NaH (rock salt): which biaxial strain in the (001) plane gave the volume per atom we were after

What we set out to find was the biaxial strain in the (001) plane that brought the volume per atom of NaH (rock salt) to 14.296 Å³ within 0.030 Å³, using PBE calculations in VASP. Only the settings -1, 0, +1 and +2 % are admissible for the calculations.

We opened with a run at 0 %. It returned 14.084 Å³. Since stretching a crystal usually gives it more volume, and our value was too low, we went to +2 % next. It came out at 14.487 Å³. Joining the last two results with a straight line pointed to about +1.1 % for the target. The run at +1 %, the nearest available setting, gave 14.285 Å³. That met the target. At +1 % we had 14.285 Å³, close enough to 14.296 Å³, after three runs.